# Matching a target change in volume per atom across iodine-doped crystals that contain sulfur

The goal is a change in volume per atom of 1.921 %, within 0.100 %, among 13 iodine-doped crystals that contain sulfur. We calculate candidates one by one with PBE in the unnamed plane-wave code. Previous calculations supply the distance to the site's neighbours for all candidates. We list them here.

| candidate | crystal structure | defect | mean distance to neighbours (Å) |
|---|---|---|---|
| Sb4Te4SeS | P1 | I-doped, cell of 30 atoms | 3.2905 |
| Sn4TeSe2S5 | Cm | I-doped, cell of 24 atoms | 3.1180 |
| ZnCd2S3 | Imm2 | I-doped, cell of 30 atoms | 2.9526 |
| Mg4ZnHgSe2S4 | Cm | I-doped, cell of 24 atoms | 2.9365 |
| La4Se3S | Pm-3m | I-doped, cell of 32 atoms | 3.2729 |
| Ag2S | Cmcm | I-doped, cell of 24 atoms | 2.9989 |
| GaCuSeS | Cc | I-doped, +0.75% biaxial strain in the (001) plane, cell of 32 atoms | 2.7678 |
| SnPbTeS | R3m | I-doped, cell of 28 atoms | 3.3976 |
| GaCuS2 | Cm | I-doped, −1% biaxial strain in the (10-10) plane, cell of 32 atoms | 2.7413 |
| Al2S3 | Cc | I-doped, cell of 30 atoms | 2.7559 |
| CdS | P6_3mc | I-doped, cell of 48 atoms | 3.0270 |
| ZnS | R3m | I-doped, cell of 30 atoms | 2.8178 |
| ZrSn3S8 | R-3m | I-doped, cell of 48 atoms | 3.0517 |

Earlier results for iodine-doped crystals that contain sulfur show that those with a larger distance to the site's neighbours mostly have a smaller change in volume per atom. We use this to guide the choice. We begin with I-doped Al2S3 and obtain a change in volume per atom of 4.234 %. This is too high, so we move to a crystal with a larger distance to the site's neighbours: I-doped ZrSn3S8, with 3.0517 Å. It gives 1.937 %. The search therefore ends with this crystal as the one we are looking for.